This entry records a search among 9 crystals of four elements for one with a Young's modulus of 450.28 GPa, within 5.00 GPa. Candidates are calculated one after another with PET-OMat-S, using UPET.

Earlier calculations give the following volume per atom for the candidates:

| candidate | volume per atom (Å³) |
|---|---|
| BaSiBH (P3m1) | 16.271 |
| TiNbSiGe (Cm) | 16.192 |
| NiPd3Pt4Si8 (Pm) | 14.858 |
| AlGa2SbP2 (I-4m2) | 23.645 |
| La2SnPbS6 (P2_1/c) | 25.766 |
| K3ZnHg2Sb3 (R32) | 35.420 |
| Cr4WMo3N8 (P-3m1) | 9.280 |
| Y2Au2GeSn (P3m1) | 22.565 |
| CsSrAl7Ge (P4mm) | 23.623 |

Among crystals of four elements, a larger volume per atom has mostly gone with a lower Young's modulus in earlier results. The search uses this to pick the next candidate. BaSiBH is tried first and gives 125.20 GPa. Since this lies below the target, the next candidate is NiPd3Pt4Si8, with a smaller volume per atom of 14.858 Å³. It gives 165.45 GPa. As the result is too low, the search moves to a smaller volume per atom, choosing Cr4WMo3N8 (9.280 Å³). This gives 452.56 GPa. This crystal is therefore the one that was looked for, and no further candidates need checking.